We want to find the share of As replaced by P at which Ga2In2Sb3As (Cm) has a mean nearest-neighbour distance of 2.5568 Å, give or take 0.0020 Å. To find it, we run PET-MAD-S 1.6+D3(BJ) in UPET. We can only run the calculation at a fixed set of settings, namely 0, 33.3, 66.7 and 100 %.

So first we try 100 %. That gives 2.5461 Å. So the opening run was at the edge of the range, and it gave too low a value. There is no room to go further out, which means every remaining candidate is on one side. We take 33.3 % next and get 2.5731 Å. If we draw a straight line through the last two runs, it reaches the target at about 74 %. The nearest setting we can use is 66.7 %, and that gives 2.5580 Å. That is within the tolerance, so the search ends here, after three runs.